Using shear strain between [001] and [110] to adjust the minimum optical phonon frequency of KMgF3 (cubic perovskite)

The question is this. At which shear strain between [001] and [110] does the minimum optical phonon frequency of KMgF3 (cubic perovskite) reach 156.21 cm⁻¹, within 0.70 cm⁻¹? We answer it with calculations using r2SCAN in VASP. The available settings are limited to 0, +1.12, +2.25 and +3.38 %. Other settings cannot be computed.

The search begins at +3.38 %, and this run gives 152.02 cm⁻¹. The opening run, at one extreme of the settings, fell short of the target. Because of this, only settings on one side are left. We try +1.12 % next and obtain 161.27 cm⁻¹. Drawing a straight line through the last two results, we expect the target near +2.4 %. We run at +2.25 %, the closest setting available, and obtain 156.69 cm⁻¹. That is close enough to 156.21 cm⁻¹, and we can stop here.